Runs with MACE-MPA-0 in MACE are used to find the share of Ti replaced by V at which TiSi2 (Fddd) reaches a lattice parameter b of 8.1657 Å. A deviation of up to 0.0030 Å is accepted. Calculations are available only at 0, 8.33, 12.5 and 25 %.

The first run is at 12.5 %. It gives 8.1596 Å.

This is below the target. A second point is needed to see the trend. At 25 % the value is 8.1240 Å.

The direction was wrong. The next setting is 8.33 %, on the opposite side. It yields 8.1676 Å.

The target of 8.1657 Å is reached within the tolerance. The search ends after three runs.